I wanted to find out which of 9 zinc-doped crystals had a substitution energy of 3.044 eV, within 0.200 eV. The candidates were calculated one at a time with r2SCAN in VASP.

For each candidate, the change in volume per atom was known from earlier calculations. The values were as follows.

\begin{tabular}{lrrr}
\hline
candidate & crystal structure & defect & change in volume (\%) \\
\hline
AlIr & CsCl type & Zn-doped, cell of 32 atoms & -0.07 \\
Al2CdS4 & I-4 & Zn-doped, cell of 35 atoms & 0.38 \\
Nb3Sn & Pm-3n & Zn-doped, cell of 32 atoms & -1.02 \\
Al2SiO5 & Pnnm & Zn-doped, cell of 32 atoms & 1.72 \\
LiNbO3 & R3c & Zn-doped, cell of 40 atoms & 0.51 \\
InI & Cmcm & Zn-doped, cell of 28 atoms & -3.68 \\
Al3GaBiAs3 & R3m & Zn-doped, cell of 32 atoms & -0.56 \\
Li2TaNbO6 & R3 & Zn-doped, cell of 40 atoms & 1.03 \\
AlGaInAs3 & Pm & Zn-doped, cell of 24 atoms & -0.32 \\
\hline
\end{tabular}

Earlier results showed a trend for zinc-doped crystals: those with a larger change in volume per atom mostly had a higher substitution energy. This guided which candidate was tried.

1. For the first candidate, Zn-doped InI, the substitution energy was 1.460 eV.
2. Because the result was too low, the search turned to a larger change in volume per atom. Zn-doped Nb3Sn, with a change in volume per atom of -1.02 %, gave 1.164 eV.
3. With Zn-doped Nb3Sn, the value moved away from the target instead of toward it. This showed that the change in volume per atom alone did not decide the result, and the search was continued. Since the result was below the target, I moved to a larger change in volume per atom and took Zn-doped AlIr (-0.07 %). This gave 0.903 eV.
4. Contrary to the rule of thumb, the result for Zn-doped AlIr was further from the target. So the change in volume per atom was not all that counted, and I carried on with the search. Since the result was below the target, I moved to a larger change in volume per atom and took Zn-doped Li2TaNbO6 (1.03 %). This gave 3.162 eV.

This matched the target of 3.044 eV, and the search was stopped.